This search covers 14 crystals of three elements. The goal is a longitudinal speed of sound of 4.03 km/s within 0.20 km/s, and candidates are calculated one after another using PET-MAD-S 1.6+D3(BJ) in UPET.

For each candidate we already have the mean nearest-neighbour distance from previous calculations, as listed here:

```
candidate     structure  mean nearest-neighbour distance (Å)
ScInS2             R-3m                                 2.73
SrSiAs2           I-42d                                 2.53
HfSnS4             Imma                                 2.55
Sc5AlN6            C2/m                                 2.17
Ba3CaCl8          Pm-3m                                 3.01
Ga4AsP3              Pm                                 2.36
Ca2NF             P-3m1                                 2.43
TaNbN2             Imm2                                 2.21
In4AsP3              Pm                                 2.55
NaAsF4             R-3m                                 2.15
Li6SbAs          P4/mmm                                 2.68
HfPtGe     half-Heusler                                 2.64
B2PN             Pmc2_1                                 1.70
Al4RuOs            C2/m                                 2.58
```

For crystals of three elements, previous results indicate that the longitudinal speed of sound mostly falls as the mean nearest-neighbour distance rises: a larger mean nearest-neighbour distance tends to mean a lower longitudinal speed of sound. The choice of candidate follows this trend.

1. Starting with Ga4AsP3, we obtain 5.61 km/s.
2. To bring the value down toward the target, we try a larger mean nearest-neighbour distance. HfSnS4, at 2.55 Å, gives 4.05 km/s.

This crystal falls within the tolerance of the target, so the search ends with it.